Determination of the pressure required for a target density in LaTaCd2N4 (I-4m2)

The aim was to identify the pressure at which LaTaCd2N4 (I-4m2) has a density of 9.25 g/cm³, within 0.03 g/cm³. To this end, PBE calculations were carried out with SIESTA. Only the settings 0, 3, 6 and 12 GPa could be sampled in the calculations.

The search was started at 0 GPa, where 8.60 g/cm³ was found.

The value obtained so far was too low. Since pressure raises the density, the search moved to 6 GPa, which gave 8.95 g/cm³.

The target is reached at about 11.1 GPa according to a straight line through the last two results. At 12 GPa, the closest available setting, 9.27 g/cm³ was found.

Agreement within the tolerance was thereby reached after three runs, and the search was ended.